Which of 10 crystals that contain niobium has a mean nearest-neighbour distance of 2.7120 Å, within 0.0300 Å? To find out, we run PBE calculations in CP2K 2026.2, one candidate per run.

The table gives the mean atomic mass for all the candidates, known beforehand.

```
candidate   structure  mean atomic mass (u)
NbSbTe8          P4/m                123.55
NbWSi4           Amm2                 64.85
Nb4Al2CN        P-3m1                 56.45
NbW2MoO8         Cmmm                 57.04
NbW              R-3m                138.37
Li2NbVO6           R3                 25.37
Li3NbTe4        P-43m                 78.02
YNbSN2          P-6m2                 48.38
LuScTaNbO8         P2                 51.81
Sr4NbSbO8        C2/m                 49.51
```

Earlier results for crystals that contain niobium show that those with a higher mean atomic mass mostly have a larger mean nearest-neighbour distance, so we use that to choose.

First up is NbWSi4, at 2.6222 Å. This undershoots. The search turns to NbSbTe8, whose mean atomic mass is higher at 123.55 u. The result is 2.9549 Å. A straight line through the last two results puts the target at a mean atomic mass of about 80.69 u. Of the candidates left, Li3NbTe4 is nearest, at 78.02 u, and gives 2.7033 Å. So this is the crystal we were looking for.